Calculations with PBE in GPAW 26.7.0 are used to determine the pressure at which HgTe (zinc blende) has a change in volume per atom of −4.718 %, within 0.300 %. Calculations are available only at 1, 2, 3 and 4 GPa, so the question can be answered only for these settings.

At 3 GPa, the initial calculation yields −6.923 %. A second run at 1 GPa serves to find the direction, as the first value is too low. This run yields −2.648 %. According to a linear estimate from the last two runs, the target lies at about 2.0 GPa. A run at the nearest available setting, 2 GPa, gives −4.925 %. In total three runs were needed, as this result falls within the tolerance.